At what biaxial strain in the (001) plane does the density of ZnS (zinc blende) reach 4.226 g/cm³, to within 0.007 g/cm³? We answer this with calculations using PBE+D3(BJ) in Quantum ESPRESSO. We can carry out runs at -1.5, 0, +1.5 and +3 % and at no other settings.

We begin at 0 % and obtain 4.182 g/cm³. So far the value is too low. Physics gives a clear hint here: stretching a crystal usually lowers its density. Following that hint, we move to -1.5 % and obtain 4.231 g/cm³. This result lies within the tolerance, which completes the search.